## Target band gap for SrMg2BiSb (P3m1): search over share of Mg replaced by Cd

For SrMg2BiSb (P3m1), the share of Mg replaced by Cd giving a band gap of 0.780 eV within 0.070 eV is located by calculations with r2SCAN in VASP 6.6.1. Runs can be performed at 0, 25, 50, 75 and 100 %, and at no other setting.

Starting at 100 %, the calculation returns 0.000 eV. The first run used the extreme setting at one end of the available range, and its value was already too low. Only settings on one side of it could therefore raise the value, and the next run used 50 %, which gave 0.642 eV.

The result approached the target without reaching it. The next run, at 25 %, continues in that direction and gives 1.017 eV. Neither 25 % nor 50 % gives a result within the tolerance of the target value, although the target of 0.780 eV lies between their results and no setting lies between them. The best available result is 0.642 eV, at 50 %. By linear interpolation, the target would be reached near 41 %.